At what share of Ge replaced by Si does the lattice parameter a of Ge (diamond) come to 5.562 Å, within 0.010 Å? Calculations with PBEsol in VASP answer this. The computed data cover only the settings 0, 25, 50, 87.5 and 100 %.

Initially, at 25 %, the value is 5.603 Å.

This is too high, and the direction is not yet known, so a second run is made at 50 %, giving 5.539 Å.

The search finds no suitable setting. Results for 25 % and 50 %, which are neighbours, bracket 5.562 Å without either falling within the tolerance. Interpolating linearly between them gives about 41 %, while the closest actual setting is 50 %, at 5.539 Å.